# Finding the biaxial strain in the (001) plane that gives BiSbTe3 (Pmc2_1) a chosen band gap

The aim is to find the biaxial strain in the (001) plane that brings the band gap of BiSbTe3 (Pmc2_1) to 0.381 eV, to within 0.004 eV. Each run is a calculation with PBE+D3(BJ) in GPAW 26.7.0. Calculations are available only at -0.8, 0, +0.8 and +1.6 %.

The first run, at 0 %, gives 0.356 eV. Too low so far. A second run at −0.8 % is needed to see which way to go, and it gives 0.297 eV. The direction was wrong, so the search turns around to +0.8 %. It gives 0.370 eV. Going further in the same direction, the next run is at +1.6 %, which gives 0.380 eV. The target is reached within the tolerance, and the search finishes here.